Calculations with GFN1-xTB in tblite 0.8.0 are used to find at which biaxial strain in its plane the mean nearest-neighbour distance of MoSeS (single layer) comes to 2.520 Å, within 0.001 Å. Runs are possible only at 0, +1, +2 and +3 %.

At 0 %, the first run gives 2.502 Å. The current result is too low. It is known that stretching a crystal usually moves its atoms apart. This points to +1 %, which gives 2.510 Å. A linear estimate from the last two runs puts the target near +2.3 %. We run at +2 %, the closest setting, and get 2.520 Å. The target is met within the tolerance, and the search is complete.

Table of all runs, in the order carried out:

<table>
<tr><th>strain (%)</th><th>mean nearest-neighbour distance (Å)</th></tr>
<tr><td>0</td><td>2.502</td></tr>
<tr><td>1</td><td>2.510</td></tr>
<tr><td>2</td><td>2.520</td></tr>
</table>